## A worked search: minimum optical phonon frequency across crystals of space group P3m1

We have 13 crystals of space group P3m1. We want one with a minimum optical phonon frequency of 102.0 cm⁻¹, give or take 6.0 cm⁻¹. Each candidate is calculated in turn, using PBEsol in Quantum ESPRESSO.

The table below lists the bulk modulus for each candidate. These values come from earlier calculations.

| candidate | bulk modulus (GPa) |
|---|---|
| Be2HgS3 | 78 |
| YScN2 | 141 |
| Hg4Se3S | 53 |
| MgZnCdS3 | 64 |
| HgCdSe2 | 52 |
| Ge3C | 93 |
| GaIn2As2P | 62 |
| GaB2P3 | 123 |
| CdGeN2 | 129 |
| ZrNbSi | 128 |
| TaMoN | 286 |
| MgCdHgSe3 | 50 |
| HfMoN | 242 |

Among crystals of space group P3m1, a higher bulk modulus mostly goes with a higher minimum optical phonon frequency. This guides our choice.

First up: MgZnCdS3. We get a minimum optical phonon frequency of 42.4 cm⁻¹. To bring the value up, the next candidate has a higher bulk modulus: ZrNbSi (128 GPa). The result is 168.6 cm⁻¹. Draw a straight line through the last two results. It puts the target at a bulk modulus of about 94 GPa. Of the candidates left, Ge3C comes nearest, at 93 GPa. It gives 64.2 cm⁻¹. A linear estimate gives a bulk modulus of about 106 GPa. We choose GaB2P3, whose bulk modulus of 123 GPa is the closest remaining. The calculation gives 103.3 cm⁻¹. That is our crystal. In total we made four runs.